Finding the strain along [001] under uniaxial stress that gives SiGeO4 (C2) a target density

The question is which strain along [001] under uniaxial stress brings the density of SiGeO4 (C2) to 2.92 g/cm³ within 0.01 g/cm³. I calculate this with PBE in VASP 6.6.1. The available settings are -4.5, -3, -1.5 and 0 %, and I have no runs between them.

At -4.5 %, the first result is 2.95 g/cm³.

The value so far is too high. Since stretching a crystal usually lowers its density, I moved to -1.5 %, which gave 2.86 g/cm³.

The last two runs, joined by a straight line, point to about -3.5 %. I take -3 % as the nearest setting and obtain 2.90 g/cm³.

The search ends without a match. The target, 2.92 g/cm³, falls between the results for the neighbouring settings -4.5 % and -3 %, and neither result is within the tolerance. My best run is -3 %, with 2.90 g/cm³. A linear estimate between the two gives about -3.6 %.